We look for the pressure that brings the mean nearest-neighbour distance of HfN (rock salt) to 2.2306 Å, allowing a deviation of 0.0010 Å. Each run uses PBEsol in VASP. Only the settings 0, 2, 4, 6 and 8 GPa are available for the runs, so the answer has to be one of these.

A first run is made at 0 GPa, and it gives 2.2452 Å.
The value so far is too high. Since pressure usually brings the atoms closer together, the next setting to try is 4 GPa, which gives 2.2353 Å.
A straight line through the last two runs reaches the target at about 5.9 GPa. The nearest available setting is 6 GPa, which gives 2.2305 Å.
Since this value lies within the tolerance, no further run is needed.